For ScInAsCl (R3m), we search for the pressure that yields a density of 3.79 g/cm³ within 0.05 g/cm³, running rev-vdW-DF2 calculations in CP2K. Runs are available at 0, 2, 4 and 8 GPa and at no other settings.

We begin at 8 GPa and obtain 4.72 g/cm³.
The value so far is too high. Since pressure raises the density, the search moves to 2 GPa, which gives 4.05 g/cm³.
A linear estimate places the target at about -0.3 GPa. Taking the nearest available setting, 0 GPa, we obtain 3.77 g/cm³.
This meets the target of 3.79 g/cm³ within the tolerance, so no further runs are needed.